The strain along [100] under uniaxial stress at which the mean nearest-neighbour distance of WMoSi4 (P2) equals 2.548 Å, to within 0.001 Å, is found by calculations in VASP with PBEsol. Admissible settings: 0, +1.5, +3 and +4.5 %. No intermediate values can be computed.

At 0 %, the first run yields 2.555 Å. The first run, made at the end of the available range, gave too high a value. This leaves the settings on one side only. Of these, +3 % is next, and it yields 2.547 Å. This meets the target 2.548 Å within the tolerance. The search ends, having taken two runs. By interpolation between the runs, 2.548 Å lies at about +2.63 %.